Using PBEsol in Quantum ESPRESSO, we look for the strain along [001] under uniaxial stress that gives Au3Pd (I4/mmm) a transverse strain of −0.3 %, within 0.1 %. Only a discrete set of settings can be examined here, namely -1.5, -0.75, +0.75 and +1.5 %.

Starting at −0.75 %, we find 0.4 %. The value so far is too high. Since a crystal that is stretched in one direction usually shrinks across it, the next setting lies on the side that corrects this, and it is +1.5 %. It gives −0.7 %. By a linear estimate from the two latest runs the target lies at about +0.68 %, so the next run is made at +0.75 %, the nearest setting available. It gives −0.3 %. That is within the tolerance, and the search stops here.